**Search for a target formation energy among crystals that contain zinc**

Among 12 crystals that contain zinc, I want the one whose formation energy comes to -1.2483 eV/atom within 0.0500 eV/atom. The formation energy is calculated with PBEsol in SIESTA, candidate by candidate.

Earlier calculations give the following mean nearest-neighbour distance for the candidates:

| candidate | structure | mean nearest-neighbour distance (Å) |
|---|---|---|
| ZnCdCl4 | I-4 | 2.3279 |
| Zn2Cd2HgS5 | Cm | 2.4205 |
| SrLaTaZnO6 | F-43m | 2.1377 |
| ZnPb3S4 | Pm-3m | 2.8859 |
| TiZn2 | P6_3/mmc | 2.5801 |
| Zn4SnO5 | R3m | 2.0023 |
| Mg3Zn2CdTe6 | P3m1 | 2.7290 |
| ZnGeO2 | Cmc2_1 | 1.9323 |
| KZn2 | cubic Laves | 3.0405 |
| Zn5CdSe2S4 | Cm | 2.3744 |
| YZnSn | Imma | 2.9248 |
| ZnCo6GeC2 | P4/mmm | 1.9869 |

I go by a trend from earlier results for crystals that contain zinc: the ones with a larger mean nearest-neighbour distance mostly also have a higher formation energy.

Run 1 is ZnCo6GeC2, giving -0.0747 eV/atom. The result is too high. Next is ZnGeO2, with a mean nearest-neighbour distance of 1.9323 Å, which is smaller. It gives -1.2705 eV/atom. That is the one. I stop here.